Ni3Pt (R-3m): the biaxial strain in the (0001) plane required for a given density

It was to be found at which biaxial strain in the (0001) plane the density of Ni3Pt (R-3m) comes to 12.869 g/cm³, within 0.020 g/cm³. For this, calculations were run with MEAM in LAMMPS. Runs can only be carried out at the following settings: -2.25, -1.5, -0.75 and 0 %.

First, a run at 0 % was made, giving 12.608 g/cm³. It is known that stretching a crystal usually lowers its density. With the current value too low, the search was therefore moved to −1.5 %, where 12.824 g/cm³ was found.

The last step went the right way but not far enough, so −2.25 %, further on, was run next. It gave 12.936 g/cm³. The search ended without a suitable setting. The results for −2.25 % and −1.5 %, which are neighbours among the available settings, enclose the target of 12.869 g/cm³, yet both lie outside the tolerance. −1.5 % comes closest, at 12.824 g/cm³, and linear interpolation between the two gives about −1.80 % for the target.